## Which biaxial strain in the (110) plane gives Ga2BiAs (P-4m2) the mean nearest-neighbour distance we want?

Calculations with SevenNet-0, run in SevenNet 0.13.0, are used here to find the biaxial strain in the (110) plane that brings the mean nearest-neighbour distance of Ga2BiAs (P-4m2) to 2.580 Å within 0.001 Å. Here the choice is restricted: a run can be set up at -2.25, -1.5, -0.75 and 0 %, but nowhere else.

A first calculation is made at 0 %. It returns 2.588 Å. The result so far is too high, and physics points the way: stretching a crystal usually moves its atoms apart. Moving accordingly to -0.75 % gives 2.584 Å.

The last two points, joined by a straight line, suggest about -1.50 %. Taking the nearest setting, -1.5 %, the result is 2.580 Å. That is within the tolerance, so the search ends after three runs.

All the runs mentioned so far appear in the table below, listed in the order in which they were made.

```
strain (%),mean nearest-neighbour distance (Å)
0,2.588
-0.75,2.584
-1.5,2.580
```